# Looking for a target minimum optical phonon frequency among crystals of space group R3m

Which of these 11 crystals of space group R3m reaches a minimum optical phonon frequency of 36.7 cm⁻¹ (within 2.0 cm⁻¹)? We check one candidate after another with PET-OMat-S calculations in UPET 0.3.1.

From previous calculations, we already know the bulk modulus of every candidate. They are listed below.

```
candidate    bulk modulus (GPa)
ScPb3B3                      46
Ni2Cu3AgSn2                 120
Hg5Te4Se                     33
Al2Ga2InN5                  162
Cd5Hg3SeS7                   50
Ga3InBAs5                    62
Hg7Te5Se2                    34
Al2GaIn2N5                  150
ZnHg3Se3S                    46
Sc4GaN5                     139
Si9Ge                        84
```

Earlier results for crystals of space group R3m show that those with a higher bulk modulus mostly have a higher minimum optical phonon frequency. We use that to pick the next candidate.

We start with Hg7Te5Se2, which gives 14.1 cm⁻¹. Too low, so the next candidate should have a higher bulk modulus. We take Si9Ge (84 GPa) and get 71.3 cm⁻¹. A linear estimate based on the last two results lands at a bulk modulus of about 54 GPa. The nearest remaining candidate, Cd5Hg3SeS7 (50 GPa), gives 16.6 cm⁻¹. From the last two results, a straight line suggests a bulk modulus of about 62 GPa. Among the remaining crystals, Ga3InBAs5 with 62 GPa is closest. It gives 34.7 cm⁻¹. So this crystal matches within the tolerance, and the search stops here.